The question here is which of the 10 crystals that contain selenium comes to a density of 6.09 g/cm³, to within 0.10 g/cm³. Calculations are done one candidate at a time, with PBE in VASP 6.6.1.

The mean atomic mass of each candidate is already known and is listed below.

```
candidate,structure,mean atomic mass (u)
Sn2Pb3Se3S2,R-3m,116.01
ScInSe3,R-3c,79.34
Cr2CdSe4,spinel,76.04
Na2MgSnSe4,C2/m,63.11
K2Li2GeSe4,Fddd,53.40
BeCd2Se2S,Imm2,70.64
Sb8Te3Se3,C2/m,113.84
Cd5Se2S3,R3m,81.62
HgAsSe2,R-3m,108.36
LaTa2AlSe8,C2,96.63
```

For crystals that contain selenium, earlier results link a higher mean atomic mass to a higher density in most cases, so candidates were chosen with this in mind. A first calculation for ScInSe3 returns 4.98 g/cm³. To bring the value up, a candidate with a higher mean atomic mass is needed. LaTa2AlSe8, whose mean atomic mass is 96.63 u, gives 5.99 g/cm³. That matches 6.09 g/cm³ closely enough, so the search stops after two runs.